Screening crystals of space group Imm2 that contain phosphorus by estimated Vickers hardness

I am looking for a crystal among 11 crystals of space group Imm2 that contain phosphorus whose estimated Vickers hardness is 6.0 GPa, within 0.1 GPa. Each candidate is calculated in turn with PET-OMAD-S+D3(BJ) in UPET. Earlier calculations already give the bulk modulus for every candidate. These values are collected in the following table.

```
candidate    bulk modulus (GPa)
In3SbAsP                   56.6
AlGaInP3                   80.3
In3AsP2                    65.6
Al4GaP5                    86.9
In5As2P3                   64.9
Ga5As2P3                   78.1
Al5As2P3                   81.1
Ga2In3AsP4                 71.8
Al4B4SbAsP6               106.2
Ga3SbAsP                   67.8
Al3AsP2                    81.7
```

The choice is guided by earlier results for crystals of space group Imm2 that contain phosphorus. In these, crystals with a higher bulk modulus mostly also have a higher estimated Vickers hardness. I start with Al4B4SbAsP6, which gives 8.0 GPa. The result is above the target. I turn to a crystal with a lower bulk modulus, Al4GaP5 (86.9 GPa), which gives 6.5 GPa. The last two results, on a straight line, call for a bulk modulus near 80.5 GPa. AlGaInP3 comes closest with 80.3 GPa and gives 5.5 GPa. A straight line through the last two results puts the target at a bulk modulus of about 83.6 GPa. Of those left, Al3AsP2 comes nearest (81.7 GPa). It gives 6.0 GPa. The search is complete after four runs, since this crystal is the one that was looked for.